For SnO2 (rutile), the strain along [001] under uniaxial stress is varied until the band gap is within 0.010 eV of 0.824 eV. The runs use PBEsol+D3(BJ) in Quantum ESPRESSO. Geometries come from a prior relaxation with PBEsol. The available settings are limited to -2, -1, 0, +1 and +2 %.

The first run, at -1 %, gives 0.961 eV. This is above the target, and one run does not show which direction lowers it, so a second run is made at -2 %. It gives 1.028 eV.

From a straight line through the two latest points, the target lies at about +1.0 %. At +1 %, the nearest setting, the result is 0.822 eV. With this result the target of 0.824 eV is met within the tolerance, after three runs in total.